### Screening of crystals that contain yttrium for a prescribed density

The question is which of 15 crystals that contain yttrium has a density equal to 4.8 g/cm³ to within 0.2 g/cm³. Candidates are calculated one after another with PBEsol, using VASP. Each candidate is listed with its mean atomic mass, which does not need to be calculated.

| candidate | mean atomic mass (u) |
|---|---|
| LuYSc2O6 (P4/mmm) | 45 |
| Lu2YScO6 (R3) | 58 |
| YTaS4 (P-4m2) | 66 |
| Y2CoAgBi2 (R3m) | 127 |
| YTaPt2 (Amm2) | 165 |
| YIn3O6 (Pm) | 53 |
| YScAlN3 (C2/m) | 34 |
| YCo2Pb2 (I4/mmm) | 124 |
| Y2TeO6 (R-3) | 45 |
| Y2InCu3O6 (C2/m) | 48 |
| Y2Fe17C3 (R-3m) | 53 |
| Y4P2O3 (P-6m2) | 52 |
| YRhAs (I4_1md) | 89 |
| YFeCoB2 (I-4m2) | 45 |
| NaYCo4O8 (F-43m) | 34 |

The choice is guided by earlier results for crystals that contain yttrium: in these, the density is mostly higher where the mean atomic mass is higher.

Starting with YCo2Pb2, the calculation yields a density of 10.1 g/cm³. Above target. Selecting a lower mean atomic mass: LuYSc2O6, mean atomic mass 45 u, result 6.0 g/cm³. The value is too high. YScAlN3, with its lower mean atomic mass of 34 u, is calculated next and yields 4.9 g/cm³. This crystal is the one sought, and the search ends.